**Finding the biaxial strain in the (001) plane that gives a target minimum direct gap for WO3 (ReO3 type)**

Calculations with G0W0@PBE in VASP were used to find the biaxial strain in the (001) plane at which the minimum direct gap of WO3 (ReO3 type) is 2.131 eV, within 0.006 eV. Before these calculations, all crystal structures were relaxed with PBEsol. There are no runs outside -1, -0.5, 0, +0.5 and +1 %, so intermediate settings cannot be checked.

Starting at -0.5 % gives 2.248 eV.

Above the target, and one run cannot tell which way to move. At 0 %: 2.229 eV.

Right direction, too short. Going further, to +0.5 %, gives 2.178 eV.

From a linear estimate the target lies at about +0.96 %, so next is +1 %, the closest available. It gives 2.132 eV.

That is within the tolerance of the target, so the search stops here after four runs.